Here's the question: at which pressure does the volume per atom of Ge11Sn5 (P3m1) reach 25.71 Å³, to within 0.05 Å³? We answer it with GFN1-xTB calculations in tblite 0.8.0. Before guessing, remember that the setting can only be 0, 1, 2 and 3 GPa, because those are the runs we are able to do.

At 2 GPa, the first calculation comes out at 26.02 Å³. So far the result is too high. We know that pressure lowers the volume per atom. That points us to 3 GPa, which comes out at 25.68 Å³.

Close enough to 25.71 Å³, and the search ends after two runs. If we interpolate between the runs, we'd hit exactly 25.71 Å³ at roughly 2.91 GPa.